The aim is to find the pressure at which V2Ni (antifluorite) has a mean nearest-neighbour distance of 2.3988 Å, to within 0.0030 Å. Calculations use PBE in VASP. The available settings are 0, 3, 6 and 12 GPa. No other settings can be run.

The search begins at 0 GPa, which gives 2.4189 Å. The current result is too high. It is known that pressure usually brings the atoms closer together. This points to 3 GPa, which gives 2.4041 Å. The last step went the right way but not far enough. The next run is at 6 GPa. It gives 2.3905 Å. The target of 2.3988 Å lies between the results for 3 GPa and 6 GPa, which are neighbouring settings. Neither result is within the tolerance. The closest is 3 GPa, with 2.4041 Å. A straight line between the two results reaches the target at about 4.2 GPa.

All runs described above are listed here in order.

| pressure (GPa) | mean nearest-neighbour distance (Å) |
|---|---|
| 0 | 2.4189 |
| 3 | 2.4041 |
| 6 | 2.3905 |